# Searching among crystals that contain cobalt for a crystal with a prescribed transverse speed of sound

Which of 8 crystals that contain cobalt has a transverse speed of sound of 2.156 km/s, to within 0.020 km/s? To answer this, the transverse speed of sound is calculated candidate by candidate with EAM, using LAMMPS. Earlier calculations provide the mean nearest-neighbour distance for every candidate, and these values are collected in the table below.

| candidate | mean nearest-neighbour distance (Å) |
|---|---|
| CoNiCu2 (Pmmm) | 2.51 |
| CoAg (P4/nmm) | 2.59 |
| FeCo4Ni4 (I4/mmm) | 2.50 |
| Co3NiCu (R3m) | 2.50 |
| CoNi2Pd (I-4m2) | 2.58 |
| Co3Ni3Pt2 (P4mm) | 2.54 |
| Co7Pd6Pt (P4/mmm) | 2.63 |
| Co6PdPt (P4/mmm) | 2.56 |

Earlier results for crystals that contain cobalt show that those with a larger mean nearest-neighbour distance mostly have a lower transverse speed of sound, and this guides the choice of the next candidate.

For Co3NiCu, with which the search opens, the result is 2.736 km/s. Since the result lies above the target, we turn to a crystal with a larger mean nearest-neighbour distance, namely CoAg at 2.59 Å. It gives 2.173 km/s. This crystal thus meets the target within the tolerance, which concludes the search after two runs.